Question: at which biaxial strain in the (0001) plane does the band gap of TiSi2C3 (P3m1) reach 2.21 eV, within 0.03 eV? Calculations with PBE0 in VASP are used to find out. Relaxation of the structures was done separately, with PBEsol, before the runs listed here. We can set up runs at -4.5, -3, -1.5 and 0 % and at no other setting.

Beginning with 0 %, the value comes out at 2.74 eV. First run used the outermost setting, and the value was too high. That leaves settings on one side only. Next: −1.5 %, which gives 2.59 eV. On a linear estimate the target lies at about −5.3 %. The closest setting that can be run is −4.5 %: 2.21 eV. Close enough to 2.21 eV. Stopped after three runs.